Cs2BaPbCl6 (P4/mmm): adjusting the pressure to set the lattice parameter a

The question is at which pressure the lattice parameter a of Cs2BaPbCl6 (P4/mmm) reaches 5.81 Å, within 0.03 Å. I answered it with PBE calculations in Quantum ESPRESSO 7.5. Only 0, 2, 4 and 6 GPa are available as settings for the runs.

At 0 GPa, the first calculation gives 5.90 Å. So far the value is too high. The next setting follows from the fact that pressure usually shortens the lattice parameters, which points to 4 GPa. Its result is 5.61 Å. From the last two runs, a linear estimate lands at about 1.2 GPa. At 2 GPa, the closest setting available, the result is 5.73 Å. There is no setting between 0 GPa and 2 GPa, and the target of 5.81 Å sits between their results without either being within the tolerance. The closest is 2 GPa, giving 5.73 Å. A linear estimate for the target is about 1.1 GPa.